# Searching crystals of space group P-6 for a wanted longitudinal speed of sound

Among 8 crystals of space group P-6, which one reaches a longitudinal speed of sound of 6.58 km/s within 0.08 km/s? The longitudinal speed of sound is calculated for a single candidate at a time, using PET-MAD-S 1.6 in UPET. Before starting, we gather the mean nearest-neighbour distances of the candidates from earlier calculations, as shown in the table below.

```
candidate,mean nearest-neighbour distance (Å)
Pd6SiGe2,2.502
TaMoC2,2.109
TaNb2V3N6,1.967
Ca3Ag3BiP2,2.829
Y3Ag3Si2Pb,2.825
Ca3Ag3SbP2,2.814
Ca6Ag6SbAsP4,2.800
Ca3Ag3AsP2,2.779
```

To choose the next candidate, we rely on a trend seen in earlier results for crystals of space group P-6: a larger mean nearest-neighbour distance mostly comes with a lower longitudinal speed of sound.

1. For the first candidate, Ca3Ag3BiP2, the calculation gives 4.18 km/s.
2. Since this falls short, the next candidate should have a smaller mean nearest-neighbour distance. We take TaMoC2, with 2.109 Å, and get 6.55 km/s.

Its value matches the target of 6.58 km/s within the tolerance, so this is the crystal the search was meant to find.